Which of 12 crystals of four elements has a minimum direct gap of 0.6 eV, within 0.1 eV? We calculate the minimum direct gap candidate by candidate with PW91 in Quantum ESPRESSO. The following table gives the mean nearest-neighbour distance of the candidates, as obtained in earlier calculations.

\begin{tabular}{lrr}
\hline
candidate & structure & mean nearest-neighbour distance (Å) \\
\hline
CaLi2GeO4 & I-42m & 1.9055 \\
Ba2LuNbO6 & Fm-3m & 2.2191 \\
Cd2Pb2SeS3 & P3m1 & 2.6891 \\
Al2InAs2P & I-4m2 & 2.4786 \\
YSc2InN4 & Pmm2 & 2.2792 \\
Sc2GaInN4 & Pmm2 & 2.2079 \\
Ba2YNbO6 & Fm-3m & 2.2305 \\
Y3BePS4 & P-43m & 2.3831 \\
Li2NbBiO6 & R-3 & 1.9842 \\
Na2LiInP2 & P-4m2 & 2.7360 \\
CsSr2AsCl2 & P-6m2 & 3.2272 \\
Ba2CaWO6 & I4/m & 2.1486 \\
\hline
\end{tabular}

Among crystals of four elements, a larger mean nearest-neighbour distance has mostly gone together with a smaller minimum direct gap in earlier results, and the search makes use of this.

Candidate one is Ba2LuNbO6, which yields 3.0 eV.

This is too high, so we take a crystal with a larger mean nearest-neighbour distance next: Cd2Pb2SeS3, whose mean nearest-neighbour distance is 2.6891 Å. It gives 1.6 eV.

The result lies above the target. We move to a larger mean nearest-neighbour distance and choose CsSr2AsCl2 (3.2272 Å), which yields 0.6 eV.

With its value inside the tolerance around the target of 0.6 eV, this crystal completes the search after three runs.